Yttrium vacancies and their defect formation energies: finding the one we needed

We had 10 yttrium vacancies and wanted one with a defect formation energy of 3.8 eV, give or take 0.2 eV. Each candidate took its own PET-OMAD-S calculation in UPET 0.3.1, one after the other.

From earlier calculations we already had the outward shift of the neighbours of each candidate, listed below.

| candidate | crystal structure | defect | mean outward shift of neighbours (Å) |
|---|---|---|---|
| YIn3 | Cu3Au type | Y vacancy, cell of 31 atoms | −0.1 |
| Y2Sc2Si3 | P-6m2 | Y vacancy (3-fold site), cell of 27 atoms | −0.3 |
| Y2C2IBr | – | Y vacancy (site 1 of 2), sheet, cell of 23 atoms | 0.2 |
| LaYB4C4 | P4/m | Y vacancy, cell of 39 atoms | 0.0 |
| YIn3N4 | Pm-3m | Y vacancy, cell of 31 atoms | 0.1 |
| YAl3 | P6_3/mmc | Y vacancy, cell of 23 atoms | −0.1 |
| CaYPS | Pmmm | Y vacancy, −1.6% biaxial strain in the (100) plane, cell of 31 atoms | 0.1 |
| Y8SbAs3Te4 | R-3m | Y vacancy (next to 3 As and 3 Te), cell of 31 atoms | 0.0 |
| YB6 | Pm-3m | Y vacancy, cell of 27 atoms | 0.0 |
| Y2Pt2SiTe | R3m | Y vacancy (10-fold site), cell of 23 atoms | −0.3 |

Earlier results for yttrium vacancies showed that those with a larger outward shift of the neighbours mostly had a higher defect formation energy. We used that to guide the choice. Our first calculation was for the Y vacancy in YIn3N4 and gave a defect formation energy of 9.6 eV. To bring the value down, the next pick had a smaller outward shift of the neighbours. It was the Y vacancy in Y2Pt2SiTe, whose outward shift of the neighbours was −0.3 Å, and the result was 3.7 eV. So this was the crystal we had been looking for.